### Screening crystals that contain titanium by mean nearest-neighbour distance

The search covers 15 crystals that contain titanium. The goal is a mean nearest-neighbour distance of 2.102 Å, within 0.020 Å. Each candidate is calculated in turn with MACE-MPA-0 in MACE 0.3.16.

The candidates and their known mean atomic mass are as follows:

```
candidate    structure  mean atomic mass (u)
Zr3Ti3MoN7          Cm                  43.7
Ti2CoPdSi4          Pm                  46.7
Ti3NO3            R-3m                  29.4
HfTi2CN2        I4/mmm                  52.4
HfTiPb2O6         I4mm                  73.7
Sr3HfTi2O9      P4/mmm                  45.4
TiGaSb            Fdd2                  79.8
ZrHfTiPb3O9       P3m1                  72.2
HfTi3O8           Immm                  37.5
Ti4NbN5         I4/mmm                  35.4
Sr3HfTi2O9        Cmmm                  45.4
ZrTiPb2O6         Pmm2                  64.9
HfTi2NbO8        P-4m2                  41.3
CaTiMoO6          P312                  31.1
TiWO5               Pm                  44.5
```

The candidates are crystals that contain titanium. In earlier results for such crystals, a higher mean atomic mass mostly went with a larger mean nearest-neighbour distance. This rule guides the search.

Ti2CoPdSi4 goes first and gives 2.363 Å. The result lies above the target. Next is Ti3NO3, with a lower mean atomic mass of 29.4 u. It gives 1.949 Å. The linear estimate from the last two results is a mean atomic mass of about 35.8 u. Among the remaining candidates, Ti4NbN5 is nearest, with 35.4 u. The result is 2.088 Å. This crystal matches the target. The search ends after three runs.